We want the density of HfV (WC type) to come to 11.42 g/cm³, give or take 0.08 g/cm³, by changing the pressure. Each run is a calculation with PBEsol in GPAW 26.7.0. Only the following settings are available for runs: 0, 5, 10 and 20 GPa.

A first calculation at 0 GPa yields 10.66 g/cm³.
Because pressure raises the density, a result that is too low points toward 10 GPa. Running at 10 GPa, we obtain 11.46 g/cm³.
We have reached the target of 11.42 g/cm³ within the tolerance, which ends the search.
Between the runs, interpolation puts the exact target of 11.42 g/cm³ at about 9.50 GPa.